We search 9 sheets that contain iodine for an in-plane Young's modulus of 43.34 N/m, within 0.90 N/m, with one MACE-MPA-0 calculation in MACE per candidate.

The table lists the mean nearest-neighbour distance of each candidate from previous calculations.

| candidate | mean nearest-neighbour distance (Å) |
|---|---|
| BaSrI2F2 | 2.886 |
| BaSr3I4F4 | 2.857 |
| CrGaS2I2 | 2.539 |
| Ba3SrI4F4 | 2.924 |
| BaIF | 3.027 |
| InBiPI | 2.916 |
| FeI2 | 2.854 |
| SrIF | 2.842 |
| ZnI2 | 2.876 |

Among sheets that contain iodine, a larger mean nearest-neighbour distance has mostly gone with a lower in-plane Young's modulus in earlier results. The choice is guided by this.

For the first candidate, CrGaS2I2, the in-plane Young's modulus is 55.83 N/m. This is too high, so a crystal with a larger mean nearest-neighbour distance follows: FeI2 (2.854 Å), which gives 23.22 N/m. The value falls short of the target, so SrIF, with a smaller mean nearest-neighbour distance of 2.842 Å, comes next and gives 43.46 N/m. This is the crystal sought, and the search ends.